### Determination of the strain along [001] under uniaxial stress at which Ta3Nb5N8 (Imm2) reaches a target density

Target: density of Ta3Nb5N8 (Imm2) equal to 11.257 g/cm³, tolerance 0.010 g/cm³. Variable: strain along [001] under uniaxial stress. Method: PET-OMAD-S. Program: UPET 0.3.1. Runs are available only at the following settings: -2.4, -1.2, 0, +1.2 and +2.4 %.

At +1.2 %, the calculated value is 11.065 g/cm³. Because stretching a crystal usually lowers its density, and the value obtained so far is too low, the search moves to 0 %. This run gives 11.125 g/cm³.

From a linear estimate the target lies at about -2.6 %. At -2.4 %, the nearest available setting, the value is 11.250 g/cm³. The search is terminated: the tolerance is satisfied after three runs.

The table records each run in the sequence in which it was performed.

```
strain (%)  density (g/cm³)
1.2                  11.065
0                    11.125
-2.4                 11.250
```